### Finding the share of C replaced by B that gives Si5SnC6 (Cm) the wanted lattice parameter c

Goal: find the share of C replaced by B at which the lattice parameter c of Si5SnC6 (Cm) is 7.574 Å, give or take 0.005 Å. The calculations are done with PBEsol in VASP. Only a fixed set of settings is available for runs, namely 0, 5.56, 8.33 and 16.67 %.

At 0 %, the first calculation gives 7.531 Å. With the first run at one end of the range and its value too low, the remaining choices all lie on one side. Running 5.56 % gives 7.558 Å. From a straight line through the last two points, the target should be at roughly 8.9 %. At 8.33 %, the nearest setting, we get 7.574 Å. The target of 7.574 Å is met within the tolerance, and the search ends here.